Tuning the volume per atom of SiGe3 (P-4m2) by biaxial strain in the (001) plane

At which biaxial strain in the (001) plane does the volume per atom of SiGe3 (P-4m2) reach 22.3 Å³, within 0.1 Å³? Tersoff calculations in LAMMPS 22 Jul 2025 are used to find out. No settings other than 0, +1.2, +2.4 and +3.6 % can be run.

Starting from 0 % gives 21.9 Å³.

The search moves to +2.4 %, because the value is too low and stretching a crystal usually gives it more volume. The result there is 22.6 Å³.

By a linear estimate, the target lies at about +1.4 %. The next run uses +1.2 %, the nearest available, and gives 22.3 Å³.

This meets the target within the tolerance, which ends the search.